**Finding the thickness of a film with (110) faces that gives TiVCN (P4/mmm) a target work function**

For TiVCN (P4/mmm), the thickness of a film with (110) faces is varied until the work function reaches 3.68 eV within 0.02 eV. All runs use PBEsol in VASP. The set of permitted settings is limited to 4.1, 6.2, 8.3 and 10.4 Å.

At 10.4 Å, the first run yields 3.79 eV.
With the first run at an end of the range and its value too high, only one direction is left to explore. The workflow continues with 6.2 Å: 3.60 eV.
Between 6.2 Å and 10.4 Å the result crosses the target, so 8.3 Å is tried next and gives 3.69 eV.
At 8.3 Å the value is 3.69 eV, which meets the target. The search ends after three runs.